Progress on finding the biaxial strain in its plane that gives NbSO (single layer) the wanted mean nearest-neighbour distance

Using PBE in CP2K, we searched for the biaxial strain in its plane that brings the mean nearest-neighbour distance of NbSO (single layer) to 2.213 Å, with a tolerance of 0.002 Å. Only the settings -2.4, -1.2, 0, +1.2 and +2.4 % were available for runs, and no values between them have been computed.

At 0 %, the first calculation returned 2.234 Å. The value obtained so far was too high, and since stretching a crystal usually moves its atoms apart, the search moved to −2.4 %, which gave 2.214 Å. The result matches the target of 2.213 Å within the tolerance, and with two runs made the search was finished.